For 11 crystals of three elements, a formation energy of -2.6966 eV/atom is sought, within 0.1000 eV/atom. One candidate at a time is calculated, using r2SCAN in the unnamed code.

Earlier calculations give the following values of volume per atom for the candidates.

| candidate | volume per atom (Å³) |
|---|---|
| Zn2CdO3 (P6_3mc) | 13.167 |
| TaAl3Ru2 (P4mm) | 14.389 |
| Zr2Si3Ge5 (I-4m2) | 24.334 |
| MgGa2Te4 (I-4) | 32.670 |
| Y7AlN8 (Cm) | 16.352 |
| MgVN2 (P3m1) | 10.337 |
| ThCs2F6 (P-62m) | 19.370 |
| ZrSnO4 (Pc) | 11.823 |
| GaAlAs2 (P-4m2) | 22.826 |
| HfAgSn (P-62m) | 20.594 |
| Ti2NbGe6 (C222) | 15.892 |

The choice is guided by earlier results for crystals of three elements. In these, a larger volume per atom mostly went with a higher formation energy.

A first calculation is made for GaAlAs2. It gives -0.5437 eV/atom. Too high a value is found. Next comes ZrSnO4, whose volume per atom is smaller, at 11.823 Å³. The result is -2.7661 eV/atom. This is the crystal that was looked for, and the search ends.